The aim was to identify, among 8 bismuth-doped crystals that contain arsenic, a crystal whose gap between filled and empty levels is 0.546 eV to within 0.040 eV, with each candidate calculated in turn by PBEsol in VASP 6.6.1.

Table entries below give the distance to the site's neighbours of each candidate as known from earlier calculations.

| candidate | crystal structure | defect | mean distance to neighbours (Å) |
|---|---|---|---|
| Al2AsP | R3m | Bi-doped, cell of 52 atoms | 2.638 |
| In2CdSnAs4 | I-42m | Bi-doped, cell of 32 atoms | 2.771 |
| BAs | zinc blende | Bi-doped, cell of 54 atoms | 2.249 |
| Zn2Sn2Sb3As | C2 | Bi-doped, cell of 32 atoms | 2.809 |
| Al3Ga4As7 | R3m | Bi-doped, cell of 42 atoms | 2.649 |
| Al4SbAs3 | Pmm2 | Bi-doped, cell of 32 atoms | 2.676 |
| ZnSiAs2 | I-42d | Bi-doped, cell of 32 atoms | 2.740 |
| GaAs | zinc blende | Bi-doped, cell of 32 atoms | 2.650 |

For bismuth-doped crystals that contain arsenic, earlier results indicate that the gap between filled and empty levels is mostly smaller where the distance to the site's neighbours is larger. We use this to guide the choice. For the first candidate, Bi-doped Zn2Sn2Sb3As, the calculation gives 0.000 eV. Since the result falls short of the target, we moved to a smaller distance to the site's neighbours and calculated Bi-doped Al2AsP (2.638 Å), obtaining 1.095 eV. A linear estimate from the last two results places the target near a distance to the site's neighbours of 2.724 Å. The closest remaining candidate is Bi-doped ZnSiAs2, with 2.740 Å. It gives 0.000 eV. On a linear estimate from the two most recent results, the target corresponds to a distance to the site's neighbours near 2.689 Å. The closest remaining candidate is Bi-doped Al4SbAs3, at 2.676 Å. Its result is 0.613 eV. The search therefore concludes without finding a suitable crystal. According to the guiding rule and the values obtained so far, the distance to the site's neighbours of the wanted crystal should lie between 2.676 Å and 2.740 Å, but every untried candidate lies outside this window. The nearest value, 0.613 eV, was found for Bi-doped Al4SbAs3.